Which of 10 crystals that contain zinc has a bulk modulus of 114.82 GPa, within 3.00 GPa? Bulk modulus is calculated for one candidate at a time with PET-OMAD-S in UPET 0.3.1. The volume per atom of each candidate is known from earlier calculations:

| candidate | volume per atom (Å³) |
|---|---|
| Zn5Te2SeS2 (I-4m2) | 23.152 |
| MgZnSe2 (P4/mmm) | 19.290 |
| Sr2Zn5Pt5 (Amm2) | 17.851 |
| Zn3CdSe4 (P-43m) | 23.742 |
| ZnSnSb2 (I-42d) | 30.946 |
| ZnCd4HgTe6 (Pm) | 33.199 |
| Ti2ZnN2 (P4mm) | 14.508 |
| ZnAu (CsCl type) | 15.267 |
| Zr4ZnPt (C2/m) | 19.524 |
| Zn6Te3Se2S (P3m1) | 24.633 |

The choice of the next candidate follows a trend seen in earlier results for crystals that contain zinc: a larger volume per atom mostly comes with a lower bulk modulus. First calculated: ZnSnSb2, with a bulk modulus of 43.85 GPa. The result falls short of the target. The next choice, Sr2Zn5Pt5, has a smaller volume per atom of 17.851 Å³ and gives 113.58 GPa. This is the crystal being searched for, and the search ends.